Our goal: tune the biaxial strain in the (100) plane until the density of CoNi3Si8 (C2/m) comes to 4.86 g/cm³, to within 0.01 g/cm³. Each run is a CHGNet 0.3.0 calculation done in the chgnet package. The list of possible settings is short: -2, -1, 0, +1 and +2 %. Nothing outside that list can be run.

We begin at -1 %, which gives 4.89 g/cm³. Here the physics tells us where to go: stretching a crystal usually lowers its density. Our value is too high, so we step to +1 % and get 4.84 g/cm³. A straight line through the two most recent points crosses the target at about +0.2 %. Running at the nearest setting, 0 %, gives 4.86 g/cm³. That is within the tolerance of the target, so the search ends here.

For reference, the table collects all of those runs in sequence.

| strain (%) | density (g/cm³) |
|---|---|
| -1 | 4.89 |
| 1 | 4.84 |
| 0 | 4.86 |